Search among crystals of three elements by band gap

Among 8 crystals of three elements, the aim is a band gap of 0.924 eV within 0.040 eV. Candidates are calculated one after another with LDA in GPAW 26.7.0. Structural relaxation preceded the calculations and was done with PBE.

Below, each candidate appears with its known mean atomic mass.

```
candidate,mean atomic mass (u)
LuCo3P2 (P6/mmm),69.0
Sn2TeS3 (Ima2),76.9
Zn2SeS (R3m),60.4
KMgAs (P4/nmm),46.1
MnPtAs (half-Heusler),108.3
ScInN2 (P-3m1),46.9
Zn2CdSe3 (Imm2),80.0
TiGeO4 (F-43m),30.7
```

Among crystals of three elements, a higher mean atomic mass has mostly gone with a smaller band gap in earlier results, and the search uses this as a guide. First comes LuCo3P2, whose band gap comes out as 0.000 eV. The next candidate, ScInN2, has a lower mean atomic mass (46.9 u), as the last result was too low. It gives 0.598 eV. According to a straight line through the last two results, the target corresponds to a mean atomic mass near 34.9 u. TiGeO4, whose mean atomic mass of 30.7 u is closest among those left, yields 4.081 eV. The last two results, joined by a straight line, point to a mean atomic mass of about 45.4 u. Taking KMgAs (46.1 u), the closest remaining, gives 0.919 eV. The target of 0.924 eV is met within the tolerance by this crystal, and no further candidates are needed.